We determine the biaxial strain in the (0001) plane at which the maximum zone-centre phonon frequency without LO shift of GaAlSb2 (R3m) reaches 328.5 cm⁻¹ within 0.4 cm⁻¹, using LDA calculations in CP2K 2026.2. The accessible settings are limited to -1, 0, +1 and +2 %.

We start at 0 % and obtain 325.1 cm⁻¹. The value falls short of the target. Since a single run gives no direction, we try -1 % next, obtaining 328.2 cm⁻¹. This lies within the tolerance of the target, so the search ends after two runs.